Which biaxial strain in the (001) plane brings the mean nearest-neighbour distance of CuRh2Se4 (spinel) to 2.4627 Å, give or take 0.0020 Å? Runs with MACE-MPA-0 in MACE settle it. The available runs cover -1.6, -0.8, 0, +0.8 and +1.6 % and nothing in between.

A first run at 0 % returns 2.4557 Å.

It is known that stretching a crystal usually moves its atoms apart. With the current value too low, the search moves to +0.8 % and obtains 2.4635 Å.

This is within tolerance, so +0.8 % is the answer, giving 2.4635 Å after two runs.